### Finding the pressure that gives Y2TeSe2 (I-4m2) a target volume per atom

We look for the pressure at which Y2TeSe2 (I-4m2) has a volume per atom of 32.338 Å³, within 0.200 Å³, using PET-MAD-S 1.6+D3(BJ) calculations in UPET. Calculations are available only at the following settings: 0, 2, 4 and 6 GPa.

Starting at 0 GPa, the run gives 33.593 Å³.

The value so far is too high. Since pressure lowers the volume per atom, the next run moves to 2 GPa, which gives 32.317 Å³.

This lies within the tolerance of the target, so the search ends after two runs.